# Locating the thickness of a hydrogen-capped film with (110) faces at which SiC (zinc blende) attains a given minimum direct gap

We sought the thickness of a hydrogen-capped film with (110) faces at which the minimum direct gap of SiC (zinc blende) reaches 2.40 eV to within 0.04 eV, using r2SCAN calculations in VASP 6.6.1. Structural relaxation had been performed separately, using PBE, before the properties were calculated. Runs are available at 6.2, 9.3, 12.4 and 15.5 Å and at no other settings.

We began at 12.4 Å, which yielded 2.20 eV. The value is too low, and one point alone does not indicate the direction of the trend. A second run at 15.5 Å gave 2.08 eV.

The last step moved in the wrong direction, so the next calculation was made on the other side, at 6.2 Å. It gave 2.86 eV. Since the target falls between the values obtained at 6.2 Å and 12.4 Å, we chose 9.3 Å, which lies between them, and obtained 2.41 eV. With this value inside the tolerance, the search was concluded.